This brief records a search for the biaxial strain in the (001) plane that brings the volume per atom of TiNbGe4 (F222) to 15.83 Å³, to within 0.05 Å³, using PBEsol as implemented in CP2K. Only the settings -4.5, -3, -1.5 and 0 % are accessible to the calculations.

The first run, at -3 %, gives 15.47 Å³. At this stage the result is too low. It is known that stretching a crystal usually gives it more volume. The search therefore moves to 0 %, where the value is 16.20 Å³. From the last two runs, a linear estimate puts the target at approximately -1.5 %. The nearest setting that can be used is -1.5 %, which gives 15.82 Å³. With this result inside the tolerance, the search stops.